Which of 12 crystals that contain oxygen has a band gap of 2.235 eV, within 0.100 eV? Candidates are calculated one after another with LDA, run in GPAW 26.7.0. Earlier calculations give the following values of formation energy for the candidates.

| candidate | structure | formation energy (eV/atom) |
|---|---|---|
| HfTiPb2O6 | P4/mmm | -2.68 |
| TiSiO4 | I-4m2 | -3.15 |
| LuGaO3 | P6_3/mmc | -3.02 |
| LiWO3 | cubic perovskite | -2.41 |
| SiO2 | P6_222 | -3.03 |
| SrCa3Zn2W2O12 | P1 | -2.83 |
| BaZr2PbO6 | Cm | -3.24 |
| CoGeBi2O6 | R3 | -1.47 |
| IrO2 | fluorite | -0.78 |
| KNb2BiO6 | I-42m | -2.51 |
| BaSrZr2O6 | Amm2 | -3.66 |
| CaZnO2 | P-4m2 | -2.35 |

Among crystals that contain oxygen, a higher formation energy has mostly gone with a smaller band gap in earlier results. The choice is guided by this. The first candidate is KNb2BiO6, with a band gap of 0.000 eV. Since the last value falls short of the target, a candidate with a lower formation energy is chosen. BaZr2PbO6 (-3.24 eV/atom) gives 3.468 eV. The last two results, joined by a straight line, point to a formation energy of about -2.98 eV/atom. Nearest among those left is LuGaO3 (-3.02 eV/atom), which gives 2.251 eV. This crystal meets the target. The search was completed in three runs.